### Which of the sheets that contain zinc has the ionisation energy we need

I looked for one of 12 sheets that contain zinc with an ionisation energy of 4.74 eV within 0.10 eV, calculating the candidates one by one with PBE+D3(BJ) in VASP.

For each candidate, the band gap is known from earlier work, and I've listed it below.

```json
[
  {"candidate": "MgZnCl4", "form": "4 layers", "band gap (eV)": 4.44},
  {"candidate": "ZnCd2Cl6", "form": "single layer", "band gap (eV)": 4.03},
  {"candidate": "ZnBi2Se4", "form": "2 layers", "band gap (eV)": 0.53},
  {"candidate": "ZnSnBr6", "form": "single layer", "band gap (eV)": 2.01},
  {"candidate": "Mg2ZnCl6", "form": "single layer", "band gap (eV)": 5.07},
  {"candidate": "ZnGa2S4", "form": "2 layers", "band gap (eV)": 1.15},
  {"candidate": "ZnWO4", "form": "single layer", "band gap (eV)": 3.55},
  {"candidate": "ZnPTe3", "form": "2 layers", "band gap (eV)": 0.37},
  {"candidate": "ZnCd3Se4", "form": "2 layers", "band gap (eV)": 1.43},
  {"candidate": "ZnCdCl4", "form": "2 layers", "band gap (eV)": 3.90},
  {"candidate": "ZnSe", "form": "4 layers", "band gap (eV)": 1.69},
  {"candidate": "ZnCdP2S6", "form": "single layer", "band gap (eV)": 2.22}
]
```

Within sheets that contain zinc, earlier results point to a higher ionisation energy for those with a larger band gap in most cases, so I used that as a guide. For ZnGa2S4, the first candidate, the ionisation energy came out as 5.25 eV. With the result too high, I turned to ZnBi2Se4, which has a smaller band gap (0.53 eV), and obtained 5.29 eV. The value for ZnBi2Se4 moved away from the target rather than towards it, a sign that the band gap alone doesn't decide things. Since the result is above the target, I picked ZnPTe3, whose band gap is smaller, at 0.37 eV. It came out at 4.76 eV. This crystal fits the target, so no further candidates needed checking.